# Search over pressure for a target change in volume per atom of K2Te (antifluorite)

This section finds the pressure giving K2Te (antifluorite) a change in volume per atom of -16.594 %, within 0.500 %, using PBEsol calculations in VASP. The data set contains runs at 1, 2, 3 and 4 GPa and at no other settings.

Run 1: 1 GPa, result -5.909 %. 3 GPa is run second. The first run used an extreme setting and gave too high a value, which leaves only settings on one side. The value for 3 GPa is -13.931 %. A straight line through the last two runs reaches the target at about 3.7 GPa. The nearest available setting is 4 GPa, which gives -16.886 %. That lies within the tolerance, so no further runs are made.